At what strain along [1-100] under uniaxial stress does Te (P3_121) reach a volume per atom of 31.870 Å³, to within 0.020 Å³? To find out, we run PBE+D3(BJ) calculations in GPAW at several settings. The set of settings that can be run is fixed to 0, +1, +2 and +3 %.

The first run, at 0 %, gives 31.719 Å³. So far the value is too low, and stretching a crystal usually gives it more volume. That points to +1 % as the next setting, and it gives 31.872 Å³. This meets the target within the tolerance. The search took two runs in total.